**Density screening of crystals of space group P3m1**

Goal: pick, from 13 crystals of space group P3m1, a crystal with a density of 4.1 g/cm³ within 0.4 g/cm³. The density comes from PBEsol runs in VASP 6.6.1, one candidate at a time.

The mean atomic mass is known beforehand for each candidate:

```
candidate    mean atomic mass (u)
Mg4GeSnO8                   29.75
Ta2WCN2                     97.63
LaYSe3                      92.95
MnCr2Co                     54.47
Mn2PI                       66.94
NiPtRh2                    114.90
InCuPd2                     97.80
Ti2NbW3N6                   68.68
GaSbAsN                     70.10
GaIn5As3N3                  75.88
AlCuAgIr                    97.65
Al3Ga2In3N8                 42.31
AlGa3As4N8                  40.49
```

Within crystals of space group P3m1, a higher mean atomic mass mostly means a higher density, as earlier results show. This trend steers the selection. First, LaYSe3 yields 5.7 g/cm³. To bring the value down, we pick a crystal with a lower mean atomic mass, GaIn5As3N3 at 75.88 u. It gives 7.5 g/cm³. Contrary to the guiding rule, GaIn5As3N3 lands further from the target. The mean atomic mass does not decide the outcome alone, and we go on. To bring the value down, we pick a crystal with a lower mean atomic mass, Al3Ga2In3N8 at 42.31 u. It gives 5.6 g/cm³. Too high. The next choice is Mg4GeSnO8, with a lower mean atomic mass of 29.75 u, and it returns 4.3 g/cm³. That value meets the target, which identifies this crystal and ends the search.